Searching crystals that contain selenium for a wanted formation energy

I am searching 10 crystals that contain selenium for a formation energy of -0.49 eV/atom, within 0.01 eV/atom, calculating one candidate at a time with SG4 in VASP 6.6.1. For each candidate I already have the mean atomic mass:

```
candidate             mean atomic mass (u)
CdCu2GeSe4 (I-4)                        79
MgCu2GeSe4 (I-4)                        67
GaHgSbSe (R3m)                         118
BiSbSe3 (C2/m)                         114
In3AgSb2Se2 (P-4m2)                    107
InSe (rock salt)                        97
AlCuSe2 (Pmn2_1)                        62
AlAgSe2 (P-4m2)                         73
In2SeS (P4/mmm)                         85
AlCuSeS (I2_12_12_1)                    50
```

I go by a trend among crystals that contain selenium: a higher mean atomic mass usually comes with a higher formation energy.

I started with BiSbSe3 and got 0.00 eV/atom.

The result is above the target, so I picked AlCuSe2, with a lower mean atomic mass of 62 u. Result: -0.48 eV/atom.

Good enough: this crystal meets the target, and it took two runs.